What share of As replaced by Sb brings the density of Al5GaAs5P (Pm) to 3.662 g/cm³? We accept anything within 0.020 g/cm³ and find it with PBE calculations in VASP 6.6.1. The list of possible settings is short: 0, 40, 60, 80 and 100 %. Nothing outside that list can be run.

First we try 60 %. The result is 3.959 g/cm³.

The value is above the target, and one point doesn't show us the direction. A second run at 80 % gives 4.046 g/cm³.

Since the last step went the wrong way, we try 40 % on the opposite side and get 3.871 g/cm³.

We moved in the right direction but fell short. The next run is further on, at 0 %, and gives 3.655 g/cm³.

Close enough, so no further runs are needed.